The aim is to find the strain along [0001] under uniaxial stress at which the density of TiSn3Se4S4 (P3m1) equals 5.028 g/cm³, within a tolerance of 0.008 g/cm³. The calculations use PBE+D3(BJ) in GPAW 26.7.0. The set of settings at which calculations were possible is limited to -2, -1, 0, +1 and +2 %.

The first calculation, at 0 %, gives 5.087 g/cm³.

Given that the present result is too high, and given that stretching a crystal usually lowers its density, the appropriate next setting is +2 %. It gives 5.003 g/cm³.

A linear estimate from the last two runs places the target near +1.4 %. The closest setting that can be used is +1 %, and there the value is 5.045 g/cm³.

The search ends without a suitable setting. Although 5.028 g/cm³ lies between the results for +1 % and +2 %, which are adjacent among the available settings, both fall outside the tolerance. Of these, +1 % comes closest, giving 5.045 g/cm³, and a straight line between the two results would reach the target near +1.4 %.

A summary of all runs, in the sequence in which they were made, is provided below.

```
strain (%),density (g/cm³)
0,5.087
2,5.003
1,5.045
```